Selecting one of the crystals of space group R-3 that contain fluorine by its maximum zone-centre phonon frequency without LO shift

The aim is to find, among 12 crystals of space group R-3 that contain fluorine, one whose maximum zone-centre phonon frequency without LO shift is 555.85 cm⁻¹ within 4.00 cm⁻¹. Candidates are done one at a time, with PBEsol in Quantum ESPRESSO.

The mean atomic mass of each candidate is already known:

| candidate | mean atomic mass (u) |
|---|---|
| NaBrF6 | 27.1 |
| LiBiF6 | 41.2 |
| RbAsF6 | 34.3 |
| RbBrF6 | 34.9 |
| CdPtF6 | 52.7 |
| KAsF6 | 28.5 |
| KBrF6 | 29.1 |
| LiBrF6 | 25.1 |
| NaPF6 | 21.0 |
| NaAsF6 | 26.5 |
| CsBrF6 | 40.9 |
| RbSbF6 | 40.2 |

Among crystals of space group R-3 that contain fluorine, those with a higher mean atomic mass mostly have a lower maximum zone-centre phonon frequency without LO shift. Earlier results show this. The search uses it. The search starts with KAsF6. The result is 665.74 cm⁻¹. The value is too high. So the next pick is LiBiF6, whose mean atomic mass is higher, at 41.2 u. It gives 538.27 cm⁻¹. Joining the last two results with a straight line gives a target mean atomic mass of about 39.4 u. Next is RbSbF6, the closest left at 40.2 u. It gives 614.27 cm⁻¹. The result is above the target, so a crystal with a higher mean atomic mass comes next. This is CsBrF6, with 40.9 u. Its result is 557.15 cm⁻¹. This is the crystal sought. The search took four runs.